Using the unnamed code with PBE+D3(BJ), the ionisation energy is calculated for candidates from 9 single layers, one at a time, until one reaches 7.4 eV within 0.1 eV. Earlier calculations give the following values of band gap for the candidates.

```json
[
  {"candidate": "Sb2Te3", "band gap (eV)": 0.76},
  {"candidate": "Bi2Te3", "band gap (eV)": 1.07},
  {"candidate": "InTe", "band gap (eV)": 1.62},
  {"candidate": "Sb2Se3", "band gap (eV)": 0.81},
  {"candidate": "WMoSe4", "band gap (eV)": 1.52},
  {"candidate": "Bi4Te3S3", "band gap (eV)": 1.00},
  {"candidate": "MnBi2Te4", "band gap (eV)": 0.62},
  {"candidate": "HgSO4", "band gap (eV)": 2.28},
  {"candidate": "As2Te3", "band gap (eV)": 0.67}
]
```

Among single layers, a larger band gap has mostly gone with a higher ionisation energy in earlier results. This trend is used to choose which candidate to try. Starting with Sb2Se3 gives an ionisation energy of 5.2 eV. With the value below the target, a candidate with a larger band gap is needed, and HgSO4 (2.28 eV) gives 7.4 eV. This meets the target of 7.4 eV to within tolerance, and the search among the crystals ends.